**A screen of crystals that contain tungsten for a chosen density**

The task was to find a crystal with a density of 21.8 g/cm³, within 0.6 g/cm³, among 12 crystals that contain tungsten. Calculations used LDA in VASP, one crystal after another.

The mean atomic mass did not need calculating. It was known for all candidates, as follows.

```json
[
  {"candidate": "TaW14Mo (I-42m)", "mean atomic mass (u)": 178.17},
  {"candidate": "Cs3RbWSeO6 (P3)", "mean atomic mass (u)": 70.25},
  {"candidate": "CoW (P4/mmm)", "mean atomic mass (u)": 121.39},
  {"candidate": "TiW3N4 (P-6m2)", "mean atomic mass (u)": 81.93},
  {"candidate": "NbRuW2O8 (Cmmm)", "mean atomic mass (u)": 57.47},
  {"candidate": "IrRuWMo (Pmmm)", "mean atomic mass (u)": 143.27},
  {"candidate": "TaW (CsCl type)", "mean atomic mass (u)": 182.39},
  {"candidate": "Pt4W (I4/m)", "mean atomic mass (u)": 192.83},
  {"candidate": "WSe3 (P4/mbm)", "mean atomic mass (u)": 105.19},
  {"candidate": "W2MoSi5Ge (Fmm2)", "mean atomic mass (u)": 75.19},
  {"candidate": "W3MoTe5Se3 (Pm)", "mean atomic mass (u)": 126.87},
  {"candidate": "ZrWO5 (I4mm)", "mean atomic mass (u)": 50.72}
]
```

Among crystals that contain tungsten, a higher mean atomic mass had mostly gone with a higher density in earlier results. We used this to choose.

WSe3 was calculated first. The density was 5.4 g/cm³. The result was below the target. We chose Pt4W, whose mean atomic mass was higher at 192.83 u. It gave 21.6 g/cm³. This was the one. It met the target of 21.8 g/cm³, and the search ended after two runs.